We search for the shear strain between [0001] and [11-20] that sets the mean nearest-neighbour distance of LiIr (WC type) to 2.597 Å within 0.002 Å. Each run uses PBEsol in VASP 6.6.1. Calculations are available only at 0, +2.25, +4.5 and +6.75 %.

We start at 0 %. This gives 2.639 Å.
A value that is too high results from the first, extreme setting. Only the settings on one side stay in play. +2.25 % follows and gives 2.638 Å.
The last step went the right way but not far enough. We continue to +4.5 %. It gives 2.616 Å.
The last two runs define a straight line. This line meets the target at about +6.4 %. We use +6.75 %, the nearest available setting, and obtain 2.596 Å.
This is within the tolerance, so no further run is needed.

All runs are listed below in the order in which they were made.

```
strain (%)  mean nearest-neighbour distance (Å)
0                                         2.639
2.25                                      2.638
4.5                                       2.616
6.75                                      2.596
```